This section determines, by PET-OMat-S calculations in UPET, the share of S replaced by Se that brings the Debye temperature of Li3SbS3 (R-3) to 241.82 K within 2.00 K. Calculations are available only at the following settings: 16.7, 50, 83.3 and 100 %.

At 50 % the calculation yields 265.43 K. Since the result lies above the target and one run fixes no direction, a further run is made at 83.3 %. It yields 248.51 K. A straight line through the last two runs reaches the target at about 96 %. The nearest available setting is 100 %, which gives 243.08 K. The result lies within the tolerance, so the search ends here.